We search 13 crystals of space group R3 for one with a minimum optical phonon frequency of 178 cm⁻¹ to within 5 cm⁻¹, running r2SCAN calculations in the unnamed plane-wave code one candidate at a time. Here are the candidates together with their known mean atomic mass.

| candidate | mean atomic mass (u) |
|---|---|
| LiTa2AgS6 | 66.9 |
| Ga5InN6 | 45.6 |
| Mg2GeSnSe6 | 71.4 |
| Mg2GeSnS6 | 43.2 |
| Ni3SeO6 | 35.1 |
| Mg2TiGeSe6 | 64.3 |
| Sc2AlGaO6 | 28.3 |
| TiZn2PbO6 | 48.2 |
| MgSc2HfO6 | 38.9 |
| Ti2AlCuO6 | 28.2 |
| AlIn3O6 | 46.7 |
| Li2TaNbO6 | 38.4 |
| Ru4Si3Ge | 70.1 |

We let earlier results for crystals of space group R3 guide the choice. In those, the ones with a higher mean atomic mass mostly have a lower minimum optical phonon frequency.

1. For Li2TaNbO6, the first candidate, we obtain 151 cm⁻¹.
2. That is too low, so the next candidate should have a lower mean atomic mass: Sc2AlGaO6, with 28.3 u. It gives 201 cm⁻¹.
3. From a straight line through the last two points, the target should sit at a mean atomic mass of about 32.9 u. Ni3SeO6, at 35.1 u, is the closest one left and gives 175 cm⁻¹.

That matches the target of 178 cm⁻¹, so this is the crystal we were looking for, found after three runs.